At which share of Ca replaced by Pb does the mean nearest-neighbour distance of CaTe (rock salt) reach 3.19 Å, to within 0.01 Å? Calculations with PET-OMAD-S in UPET are used to find out. The choice of settings is limited to 0, 25, 50, 75 and 100 %, and no further values can be calculated.

The first run, at 25 %, gives 3.17 Å.
The result falls short of the target, but it does not tell us which way to go. A second run at 0 % gives 3.15 Å.
A linear estimate from the last two runs puts the target at roughly 50 %. We therefore run at 50 %, the closest available setting, and obtain 3.19 Å.
This is within the tolerance of the target, and the search is complete.